### Target elastic constant C44 in crystals of space group P-3m1

We look for an elastic constant C44 of 82 GPa, within 4 GPa, among 11 crystals of space group P-3m1. Each candidate gets its own MACE-MPA-0 calculation in MACE.

The volume per atom of every candidate has been calculated before. These values appear in the table.

| candidate | volume per atom (Å³) |
|---|---|
| Ba3Zr2HfO9 | 15.2 |
| TiVN2 | 9.3 |
| ReMo2O9 | 14.1 |
| Mn3Ga2Co6Ge | 11.8 |
| NiPdBi2 | 21.4 |
| LaTiAl2O6 | 11.7 |
| Mg2Cd4Se3S3 | 21.2 |
| Y2InN3 | 14.2 |
| InAu2BiO4 | 17.1 |
| Zr3HfV2N6 | 11.3 |
| BaMg2As2 | 27.4 |

Among crystals of space group P-3m1, those with a larger volume per atom mostly have a lower elastic constant C44. We use this trend to choose the next candidate. First comes Y2InN3. The calculated elastic constant C44 is 76 GPa. Since the result is too low, the next choice is Mn3Ga2Co6Ge, with a smaller volume per atom of 11.8 Å³. The calculation gives 79 GPa. The result matches the target within the tolerance. The search ends with this crystal after two runs.